For SiGe (Pmm2), we vary the biaxial strain in the (001) plane and calculate the maximum zone-centre phonon frequency without LO shift with PBE in GPAW 26.7.0 until it meets 441 cm⁻¹, within 1 cm⁻¹. The search is limited to the settings 0, +0.8, +1.6 and +2.4 %.

We start at 0 % and obtain 459 cm⁻¹. Because the first run already sits at an extreme setting and its value is too high, the search can only move in one direction. The next run takes +0.8 % and yields 453 cm⁻¹. A straight line through the last two runs reaches the target at about +2.40 %. The nearest available setting is +2.4 %, which gives 441 cm⁻¹. The target of 441 cm⁻¹ is met within the tolerance, so no further run is needed.

The following table collects every run from this report in the order of execution.

| strain (%) | max. phonon at Γ, no LO shift (cm⁻¹) |
|---|---|
| 0 | 459 |
| 0.8 | 453 |
| 2.4 | 441 |